At which biaxial strain in its plane does WMoSe2S2 (single layer) attain an electron affinity of 4.26 eV, to within 0.01 eV? This was determined from PBE calculations performed with VASP. Calculations are available only at the following settings: 0, +0.75, +1.5 and +2.25 %.

The first run, at 0 %, gives 3.97 eV. A value below the target at the limiting setting restricted the search to the settings on the opposite side. Accordingly, +1.5 % was chosen for the second run, and it gave 4.16 eV. The straight line through the last two points meets the target at roughly +2.29 %. We therefore ran +2.25 %, the nearest available setting, and obtained 4.26 eV. The result is within the tolerance, so no further runs were required.